For SiO2 (P3_221), we search for the biaxial strain in the (0001) plane that yields a minimum direct gap of 6.745 eV, allowing a deviation of 0.009 eV. Each trial is a calculation with r2SCAN+D4 in VASP 6.6.1. The calculations, however, can only be carried out at 0, +1.2, +2.4 and +3.6 %, and at no other settings.

We begin at 0 %, where the calculation yields 6.931 eV. An extreme setting was used for the first run, and the value it produced is too high. This leaves settings on one side only, and the natural next step is +2.4 %. That run gives 6.811 eV. The linear estimate based on the two most recent runs is about +3.7 %. Since +3.6 % is the nearest setting available, we calculate there and find 6.746 eV. Since this is within the tolerance, no further runs are needed, and the search ends after three runs.